At which biaxial strain in the (0001) plane does the volume per atom of NbW2C2N (P3m1) reach 10.856 Å³, within 0.030 Å³? We answered this with calculations using LDA in VASP. The available runs are restricted to 0, +1, +2 and +3 %, and intermediate settings were not computed.

We started at 0 %, which gives 10.333 Å³. So far the result is too low. Because stretching a crystal usually gives it more volume, the search continued with +1 % and obtained 10.499 Å³. A straight line through the last two runs reaches the target at about +3.2 %. The nearest available setting is +3 %, which gives 10.843 Å³. The result falls within the tolerance, so no further runs are needed. In total the search took three runs.